### Finding the right strain along [100] under uniaxial stress for the volume per atom of MgZn2Te3 (Cm)

For MgZn2Te3 (Cm), we want a volume per atom of 29.94 Å³ (within 0.02 Å³) and ask which strain along [100] under uniaxial stress gives it. Calculations with PBEsol in the unnamed code were used to find out. The runs were limited to 0, +1, +2 and +3 %, so no other settings were available to us.

We started at +3 % and got 29.98 Å³. So far the value is too high. We know that stretching a crystal usually gives it more volume, so the next step was +2 %, which gave 29.88 Å³. So the search ends without a match. The results for the neighbouring settings +2 % and +3 % bracket 29.94 Å³, but both are outside the tolerance. We report +3 %, which is closest with 29.98 Å³. A straight-line estimate between the two gives about +2.6 %.